# Picking a crystal by density from among crystals of space group Cmce

We have 8 crystals of space group Cmce, and we want the one whose density comes to 4.3 g/cm³, give or take 0.1 g/cm³. Each candidate gets its own PBE+D3(BJ) calculation in VASP 6.6.1. For every candidate we already know the mean atomic mass, listed below.

\begin{tabular}{lr}
\hline
candidate & mean atomic mass (u) \\
\hline
LiP2 & 22.96 \\
Ga & 69.72 \\
Cl & 35.45 \\
CS2 & 25.38 \\
F & 19.00 \\
I & 126.90 \\
As & 74.92 \\
Br & 79.90 \\
\hline
\end{tabular}

Earlier results for crystals of space group Cmce show that those with a higher mean atomic mass mostly have a higher density, and we use this to guide the choice. The first candidate is Cl, which gives 2.2 g/cm³. With the value below the target, Br is tried next for its higher mean atomic mass of 79.90 u. The result is 4.3 g/cm³. This result is close enough to 4.3 g/cm³, which makes it the crystal we were after.